Worked exercise: using PET-MAD-S 1.6 in UPET 0.3.1, determine the biaxial strain in the (0001) plane for which the in-plane stress of Si5Ge2C3 (R3m) equals -2.2 GPa to within 0.2 GPa. Runs are available at -1, -0.5, +0.5 and +1 % only, so the answer must be sought among these settings.

At -0.5 % the calculation gives -1.0 GPa.

It is known that more stretching needs more tensile stress. With the present result too high, that points us towards -1 %, and the calculation there gives -2.1 GPa. This lies within the tolerance, so we are finished after two runs.